Determination of the biaxial strain in the (001) plane at which ZnCoO2 (Cm) attains a prescribed mean nearest-neighbour distance

It is asked at which biaxial strain in the (001) plane the mean nearest-neighbour distance of ZnCoO2 (Cm) reaches 1.9527 Å, within 0.0007 Å. The question is answered by calculations with rigid-ion Morse in LAMMPS 22 Jul 2025. The settings open to calculation are restricted to -2.25, -1.5, -0.75 and 0 %.

The starting point is −1.5 %, for which 1.9578 Å is found.
The value obtained so far is too high. Since stretching a crystal usually moves its atoms apart, the next run is made at −2.25 %, which gives 1.9530 Å.
The deviation from the target of 1.9527 Å is within the tolerance, so the search stops here, after two runs in all.